For Mg2SeS (Pmmn), I determine with PBEsol calculations in GPAW the thickness of a film with (010) faces at which the mean nearest-neighbour distance comes to 2.6041 Å within 0.0010 Å. The settings available to me were 5.3, 10.6, 16 and 21.3 Å, and I have no results in between.

I begin at 16 Å, where I find 2.6015 Å.

The value so far falls short of the target. To find the right direction, I make a second run at 21.3 Å and find 2.6041 Å.

The result agrees with 2.6041 Å within the tolerance, which concluded the search. In total I made two runs.